Question: which of these 11 crystals that contain cadmium reaches a shear modulus of 14.58 GPa, within 3.00 GPa? We answer it with r2SCAN in the unnamed plane-wave code, one candidate per run.

Earlier calculations provide one more number per candidate, the mean nearest-neighbour distance. See the table.

| candidate | structure | mean nearest-neighbour distance (Å) |
|---|---|---|
| CdP2 | I4_122 | 2.349 |
| Mg2ZnCdO4 | Pm | 1.988 |
| ZnCdO2 | Cmmm | 2.018 |
| ZnCd2Se2S | I-4m2 | 2.510 |
| CdSiAs2 | I-42d | 2.436 |
| ZnCdSb4 | F222 | 2.778 |
| Mg2ZnCdO4 | P4/mmm | 2.198 |
| TaGaCd2As4 | Pmm2 | 2.492 |
| Mg2CdO3 | P2_1/m | 2.129 |
| CdPbS2 | C2/m | 2.715 |
| CdHg2Te3 | P3m1 | 2.843 |

This rule holds for crystals that contain cadmium in earlier results: if the mean nearest-neighbour distance is larger, the shear modulus is mostly lower. It guides the search. We start with ZnCdSb4. Its shear modulus comes out as 18.96 GPa. The value is above the target. So the next crystal should have a larger mean nearest-neighbour distance. CdHg2Te3 has 2.843 Å, and it gives 13.33 GPa. This value is close enough to 14.58 GPa. We have found our crystal.